### Choice of share of In replaced by Sc for a required longitudinal speed of sound in InCuO2 (R-3m)

For InCuO2 (R-3m), which share of In replaced by Sc gives a longitudinal speed of sound of 5.5 km/s within 0.1 km/s? Calculations with optPBE-vdW in VASP 6.6.1 answer this. The run grid is fixed at 0, 33.3, 66.7 and 100 %. Points between these settings cannot be run.

Run 1 at 100 % gives 6.6 km/s.

The first run used a setting at the end of the range. Its result was too high. Only settings on one side remain. The next run uses 33.3 %. It gives 5.6 km/s.

This falls within the tolerance, and the search is done.